At which strain along [001] under uniaxial stress does the mean nearest-neighbour distance of Ga3As2P (Cm) come to 2.411 Å, within 0.001 Å? We answer this with calculations using PBE+D3(BJ) in GPAW. The settings available for the runs were -2.4, -1.2, 0, +1.2 and +2.4 %, and no others.

Starting with −2.4 %, we get 2.407 Å. The value so far is too low. Since stretching a crystal usually moves its atoms apart, the next setting should lie on the side that corrects this, so we try −1.2 %, which gives 2.411 Å. That is close enough to the target of 2.411 Å, and the search stops after two runs.